### Determination of the pressure that sets the lattice parameter c of WSe2 (R3m)

Question: at which pressure does the lattice parameter c of WSe2 (R3m) reach 18.515 Å, within 0.030 Å? Calculations with PBE+D3(BJ) in GPAW are used to answer it. Only the settings 0, 1, 2 and 3 GPa are accessible to the calculations.

The first run, at 1 GPa, gives 18.875 Å. So far the result is too high. It is known that pressure usually shortens the lattice parameters. The next setting is therefore 2 GPa, and it yields 18.684 Å. Fitting a straight line to the last two results puts the target near 2.9 GPa. The run is made at 3 GPa, the nearest available setting, and gives 18.528 Å. The result matches 18.515 Å within the tolerance. The search ends here.